Locating a wanted effective hole mass among crystals that contain phosphorus

The effective hole mass of 14 crystals that contain phosphorus is calculated one by one with rev-vdW-DF2 in VASP 6.6.1 until one comes within 0.050 mₑ of 0.228 mₑ.

The table below collects the minimum direct gap of the candidates, as found in earlier calculations.

| candidate | minimum direct gap (eV) |
|---|---|
| AlPN2 (C2/m) | 1.6 |
| AsPO4 (Pnma) | 4.7 |
| WSiP2O8 (Pm) | 1.3 |
| Al3B3PN5 (Amm2) | 1.5 |
| CdSnP2S6 (R-3) | 1.4 |
| GaBAsP (R3m) | 1.1 |
| P2TeSeS (C2/m) | 0.6 |
| AlB3PN3 (P-6m2) | 0.4 |
| AlSiPS (P3m1) | 2.0 |
| SnPS3 (R-3) | 1.6 |
| Ag2PbPI (P3m1) | 0.7 |
| GaB3P2N2 (P-6m2) | 0.7 |
| Al2B3PN4 (Cm) | 1.2 |
| SiP (Cmc2_1) | 1.3 |

Among crystals that contain phosphorus, a larger minimum direct gap has mostly gone with a larger effective hole mass in earlier results, and the search uses this as a guide. The first candidate is SnPS3, and its effective hole mass comes out as 0.702 mₑ. The result is too high. Turning to a smaller minimum direct gap, the next candidate is Al2B3PN4 (1.2 eV), which gives 0.406 mₑ. According to a straight line through the last two results, a minimum direct gap of about 1.0 eV should meet the target. The closest of the remaining crystals is GaBAsP, with 1.1 eV, which gives 0.212 mₑ. This crystal is the one that was looked for, and the search ends after three runs.